Pressure as a control on the Fermi velocity of AgW (CsCl type)

I sought the pressure at which the Fermi velocity of AgW (CsCl type) comes to 4.03 ×10⁵ m/s with a tolerance of 0.01 ×10⁵ m/s, running PBEsol calculations in VASP 6.6.1 at several settings. Calculations are available only at the following settings: 0, 3, 6, 9 and 12 GPa.

A first calculation at 0 GPa yields 3.86 ×10⁵ m/s. I began at one end of the range of settings, and the result there was too low. All remaining candidates lie on the opposite side, so the second run uses 6 GPa. It gives 3.98 ×10⁵ m/s.

A straight line through the last two runs reaches the target at about 8.5 GPa. The nearest available setting is 9 GPa, and there I obtain 4.03 ×10⁵ m/s. With this result inside the tolerance, no further runs are needed. The search took three runs.